At what biaxial strain in the (001) plane does the mean nearest-neighbour distance of Si2GeN4 (P2_1/m) come to 1.7688 Å, within 0.0005 Å? To answer this, we ran calculations with PBE in GPAW 26.7.0 at a sequence of settings. Our runs are restricted to -0.8, 0, +0.8 and +1.6 %, which means any answer must come from among these points.

A first run at 0 % yielded 1.7629 Å.

The value obtained so far was too low, and since stretching a crystal usually moves its atoms apart, the search moved to +1.6 %, which gave 1.7691 Å.

Since this is within the tolerance, the search was complete.